A target band gap among crystals that contain oxygen

Which of 13 crystals that contain oxygen reaches a band gap of 1.29 eV, within 0.20 eV, is settled by calculation. With HSE03 in VASP 6.6.1, the candidates are treated one at a time. A word on the structures: they were relaxed with PBEsol before the calculations reported here. For every candidate the mean atomic mass is already known, and the table below lists it.

| candidate | structure | mean atomic mass (u) |
|---|---|---|
| LiCoO2 | R-3m | 24.5 |
| SrCaTi2O6 | Fm-3m | 31.9 |
| Al2O3 | R-3c | 20.4 |
| YNbO4 | P-4m2 | 41.0 |
| NiSb2O6 | P-31m | 44.2 |
| HfTiO4 | P2_1 | 48.4 |
| WO3 | P6/mmm | 58.0 |
| Mg2HfSnO6 | R3 | 44.2 |
| MgZnBi4O12 | Pm | 62.1 |
| MgIn4P4O | P-43m | 62.3 |
| HfTiO4 | P-3m1 | 48.4 |
| MgTeH2O5 | C2/c | 26.0 |
| HfTiPb2O6 | Amm2 | 73.7 |

For crystals that contain oxygen, previous results indicate that the mean atomic mass and the band gap tend to move in opposite directions, those with a higher mean atomic mass mostly having a smaller band gap. We use this to pick candidates. Starting with LiCoO2, we find a band gap of 3.87 eV. This is too high, so the next candidate should have a higher mean atomic mass: NiSb2O6, with a mean atomic mass of 44.2 u. It gives 2.85 eV. Since the value is too high, the next candidate is WO3, with a higher mean atomic mass of 58.0 u. Its result is 1.29 eV. This crystal is therefore the one we were looking for.